## Status of the search among crystals that contain zinc for a wanted Young's modulus

My aim is a crystal among 12 crystals that contain zinc with a Young's modulus of 112.8 GPa, give or take 7.0 GPa. I run PET-OMat-S calculations in UPET for one candidate after another. I start from earlier calculations, which give the mean nearest-neighbour distance for every candidate:

\begin{tabular}{lr}
\hline
candidate & mean nearest-neighbour distance (Å) \\
\hline
Zn2NiCuS8 (P-1) & 2.20 \\
ZnTl2Br4 (P2\_1) & 2.70 \\
Zn2Ni6C (Fm-3m) & 2.03 \\
Zn2CdHgTe2Se2 (Pm) & 2.58 \\
Li6ZnGa2 (C2/m) & 2.61 \\
ZnSnAs2 (P3m1) & 2.55 \\
MnZn6O8 (Fm-3m) & 2.06 \\
Li3Zn (Fm-3m) & 2.77 \\
NaZnAs (P4/nmm) & 2.76 \\
ZnCr3N (Pm-3m) & 2.08 \\
K4ZnAsP (R3m) & 2.89 \\
Zr2V3Zn (R-3m) & 2.70 \\
\hline
\end{tabular}

I used a trend from earlier results for crystals that contain zinc. Those with a larger mean nearest-neighbour distance mostly have a lower Young's modulus.

The first candidate is K4ZnAsP, with a Young's modulus of 19.1 GPa. The value is below the target. I therefore chose ZnSnAs2, with its smaller mean nearest-neighbour distance of 2.55 Å, and got 64.9 GPa. From a linear estimate over the last two runs, the mean nearest-neighbour distance should be about 2.19 Å. The closest remaining candidate is Zn2NiCuS8 at 2.20 Å, which gives 88.2 GPa. Since the result is too low, I moved to ZnCr3N, whose mean nearest-neighbour distance is smaller at 2.08 Å. The result is 206.5 GPa. The search ends here without a match. Going by my results and the rule that guided the search, the wanted crystal should have a mean nearest-neighbour distance from 2.08 Å to 2.20 Å. None of the untried candidates lies in that interval. The nearest I came was 88.2 GPa, for Zn2NiCuS8.